We search among 12 crystals of space group R-3m that contain selenium for one with a density of 4.72 g/cm³ within 0.20 g/cm³, computing one candidate at a time with PBE in VASP 6.6.1. The candidates and their known mean atomic mass are:

| candidate | mean atomic mass (u) |
|---|---|
| Si3Se2 | 48.44 |
| Mg5Se | 33.42 |
| Sc2As3Se3 | 68.95 |
| Mg3Cd2Se5 | 69.26 |
| Te2Se | 111.39 |
| LiBiSe2 | 93.47 |
| Zr2TeSe | 97.25 |
| Y2Se | 85.59 |
| In2Ni3Se2 | 80.52 |
| Be2Se3 | 50.99 |
| B6Se | 20.55 |
| BaCd3Se4 | 98.81 |

Earlier results indicate that, among crystals of space group R-3m that contain selenium, the density is mostly higher when the mean atomic mass is higher. We let this guide the search.

For In2Ni3Se2, the first candidate, we obtain a density of 7.54 g/cm³. To lower the result, we pick Mg5Se, whose mean atomic mass is lower at 33.42 u. The calculation gives 2.43 g/cm³. The last two results define a line that meets the target at a mean atomic mass of roughly 54.53 u. We choose Be2Se3, with 50.99 u, and get 4.82 g/cm³. With its value inside the tolerance around the target of 4.72 g/cm³, this crystal completes the search after three runs.